Goal: find a crystal among 12 crystals of space group R-3 that contain oxygen with a band gap of 5.092 eV ± 0.200 eV. Each candidate gets its own mBJ run in VASP. All structures come from an earlier relaxation with r2SCAN.

The mean atomic mass is already known for each candidate:

| candidate | mean atomic mass (u) |
|---|---|
| NaSbO3 | 38.55 |
| ScInO3 | 41.55 |
| CaZnC2O6 | 22.55 |
| Mn3TeO6 | 38.84 |
| RbAlC2O6 | 23.25 |
| CaMnC2O6 | 21.50 |
| La2ScFeO6 | 47.46 |
| GaInO3 | 46.51 |
| CaLa2TiO6 | 46.18 |
| Mg6TeSO12 | 24.87 |
| Mg6TeSeO12 | 27.22 |
| LaSn2BiO6 | 68.13 |

Earlier results for crystals of space group R-3 that contain oxygen show that those with a higher mean atomic mass mostly have a smaller band gap. That guides which candidate to try.

I started with CaLa2TiO6, which gives a band gap of 4.052 eV. Too low. Going to a lower mean atomic mass, I picked NaSbO3 (38.55 u), which gives 4.980 eV. So this crystal is the one, and no further candidates need checking.